The strain normal to the plane of BaCu2S2 (I4/mmm) is to be brought to -1.203 %, within 0.200 %, by choice of the biaxial strain in the (001) plane. Runs at several settings are calculated with PBE in VASP 6.6.1. Runs can be performed at the following settings only: -3, -1.5, +1.5 and +3 %.

The search is started at +3 %, where -2.409 % results.

Because a crystal that is stretched in a plane usually gets thinner across it, a value that is too low indicates on which side the next setting should lie. The setting +1.5 % was taken and yielded -1.213 %. Since the tolerance is satisfied, the search stops at this point, after two runs.